The task is to set the biaxial strain in the (11-20) plane so that the density of TaSi2 (P6_222) is 9.030 g/cm³, give or take 0.020 g/cm³. We use PBE calculations in GPAW 26.7.0. Only the following settings are possible for the runs: -2.25, -1.5, -0.75 and 0 %.

We start at 0 %. The result is 8.925 g/cm³. The value so far is too low. We know that stretching a crystal usually lowers its density. So the next run used -0.75 %. It gave 9.029 g/cm³. This is within the tolerance, and the search is finished.